Dependence of the lattice parameter a of PdS (P4_2/m) on the pressure and choice of a working point

We look for the pressure that brings the lattice parameter a of PdS (P4_2/m) to 6.3225 Å within 0.0080 Å, calculating with PBEsol in Quantum ESPRESSO 7.5. Calculations are available only at the following settings: 0, 3, 6 and 12 GPa.

A first calculation at 0 GPa returns 6.4129 Å. The present result is too high, and pressure usually shortens the lattice parameters. This points to 6 GPa as the next setting. There the value comes out at 6.3204 Å. That is within the tolerance, and no further run is needed. For reference, interpolating between the runs gives about 5.86 GPa as the setting for exactly 6.3225 Å.